This section seeks the thickness of a film with (110) faces at which CdSe (zinc blende) attains a band gap of 1.24 eV, to within 0.03 eV, using PBE+D4 as implemented in VASP. Calculations are available only at 4.3, 6.5, 8.6 and 10.8 Å, so the answer can be given only in terms of these settings.

The first run, at 4.3 Å, gives 1.87 eV.

With the first run at one end of the range producing a value that was too high, only settings lying on one side were left to examine. Of these, 8.6 Å came next, and the result was 1.38 eV.

The direction was right but the step was too small, so the search moves on to 10.8 Å, where the result is 1.24 eV.

Since this agrees with the target of 1.24 eV within the tolerance, no further runs are needed.